Tuning the lattice parameter a of MgCl2 (single layer) through the share of Cl replaced by Br

Sought is the share of Cl replaced by Br at which MgCl2 (single layer) has a lattice parameter a of 3.65 Å (within 0.01 Å). Calculations with rSCAN in VASP 6.6.1 are used for this. Only the settings 0, 25, 75 and 100 % can be used for the runs.

A first run at 75 % gives 3.76 Å.
The result is too high, and the direction cannot be told from a single run. At 25 %, 3.65 Å is then found.
Since the tolerance is satisfied, the search stops at this point, after two runs.